Which of 13 crystals of three elements has a maximum zone-centre phonon frequency without LO shift of 621 cm⁻¹, within 30 cm⁻¹? I calculated the maximum zone-centre phonon frequency without LO shift with PET-OMat-S in UPET, one candidate at a time. Earlier calculations give the volume per atom of all candidates, as listed below.

```
candidate  structure  volume per atom (Å³)
Al4Sb3As       P-43m                28.467
CuPd3Sn4       P-3m1                20.368
GeSnS2        P4/mmm                22.672
WMoO6         P4/nmm                14.320
FeNiPt2         P2/m                13.782
VCoSi2        P4/mmm                11.826
AlCoNi2         R-3m                11.587
RbZn4As3      P4/mmm                23.482
Na3BiO4        I-42m                17.768
Sc4Ga3N7          Cm                10.904
NiRuGe2       P2_1/m                14.458
Hg3TeS2         P3m1                30.173
Si2PbC3         P3m1                12.991
```

I relied on a trend seen in earlier results for crystals of three elements: where the volume per atom is larger, the maximum zone-centre phonon frequency without LO shift mostly falls.

The first candidate is WMoO6, and its maximum zone-centre phonon frequency without LO shift comes out as 987 cm⁻¹. Since the result is too high, the next candidate has a larger volume per atom. I chose GeSnS2 (22.672 Å³), which gives 148 cm⁻¹. A straight line through the last two results puts the target at a volume per atom of about 17.963 Å³. Of the remaining candidates, Na3BiO4 comes nearest, at 17.768 Å³. It gives 593 cm⁻¹. This crystal meets the target of 621 cm⁻¹, and I ended the search here.